To find the share of La replaced by Sc at which LaAlO3 (cubic perovskite) has a band gap of 1.70 eV (within 0.10 eV), calculations were run with PBEsol using VASP. Within this data set, results can only be looked up at 0, 25, 50, 75 and 100 %.

The first run, at 0 %, gives 3.43 eV. The first run used a setting at one end of the available range, and its value came out too high. Only settings on one side of it remain, so the next run uses 50 %. It gives 1.99 eV. Moving further in the same direction, the run at 75 % gives 1.71 eV. That lies close enough to the target of 1.70 eV, so no further runs are needed.